Among 14 point defects in crystals that contain germanium, one with a maximum gap near the Fermi level of 0.87 eV, within 0.10 eV, is sought. The maximum gap near the Fermi level is obtained with PBEsol in the unnamed plane-wave code, one candidate per run. The table lists the distance to the site's neighbours of each candidate, taken from earlier calculations.

\begin{tabular}{lrrr}
\hline
candidate & crystal structure & defect & mean distance to neighbours (Å) \\
\hline
SiGe3Sn2N8 & Cm & Sb-doped, cell of 28 atoms & 2.0984 \\
ZnAg2GeSe4 & I-4 & B-doped, cell of 40 atoms & 2.0762 \\
ZrHfTiGeO8 & I-4 & Nb-doped, cell of 48 atoms & 2.1574 \\
SiGe5N8 & Cc & O-doped, cell of 28 atoms & 1.9186 \\
PtGeSe2S2 & – & Cl-doped, sheet, cell of 36 atoms & 2.5645 \\
SiGeN2O & P2\_1 & Ga-doped, cell of 30 atoms & 1.8732 \\
Si9Ge5 & R3m & Sb-doped, cell of 42 atoms & 2.5922 \\
Ge3N4 & P31c & O-doped, cell of 28 atoms & 1.9194 \\
SiGeSn2O8 & Cmm2 & In-doped, cell of 48 atoms & 2.1138 \\
HfGe2N4 & Cc & C-doped, cell of 28 atoms & 1.9549 \\
Mg2HfGeO6 & R3 & Al-doped, cell of 40 atoms & 1.9432 \\
CdCu2GeS4 & Pmn2\_1 & Bi-doped, cell of 32 atoms & 2.6170 \\
YNbGe2O8 & I-4 & Si-doped, cell of 24 atoms & 1.6789 \\
In2SiGeO7 & Cm & Sb-doped, cell of 44 atoms & 1.9259 \\
\hline
\end{tabular}

The candidates are point defects in crystals that contain germanium. For such point defects in crystals that contain germanium, earlier results link a larger distance to the site's neighbours with a smaller maximum gap near the Fermi level in most cases. The choice relies on this link.

1. For the first candidate, Si-doped YNbGe2O8, the maximum gap near the Fermi level comes out as 2.72 eV.
2. The result is too high, so the next candidate has a larger distance to the site's neighbours: In-doped SiGeSn2O8, at 2.1138 Å. It gives 1.53 eV.
3. The value exceeds the target, so the search moves to a larger distance to the site's neighbours. Cl-doped PtGeSe2S2, at 2.5645 Å, gives 0.91 eV.

The value falls inside the tolerance. This is the crystal the search was for.